The question here is at which biaxial strain in its plane the band gap of HfSn2Se5S (single layer) reaches 0.18 eV, to within 0.01 eV. We answer it with LDA calculations in GPAW with local orbitals. Before these calculations, the structures had been relaxed with another method, PBEsol. The available settings are -1.5, -0.75, 0, +0.75 and +1.5 %. Any answer therefore has to be one of these values.

The first run, at 0 %, gives 0.22 eV. The value is above the target. With only one point we cannot yet say in which direction to move, so we try +0.75 % next and get 0.25 eV. A straight line through the last two runs reaches the target at about -1.00 %. The nearest available setting is -0.75 %, which gives 0.20 eV. The last two runs define a straight line, and it meets the target at about -1.35 %. Since -1.5 % is the nearest setting we can use, we run there and find 0.17 eV. The value is within the tolerance, which completes the search after four runs.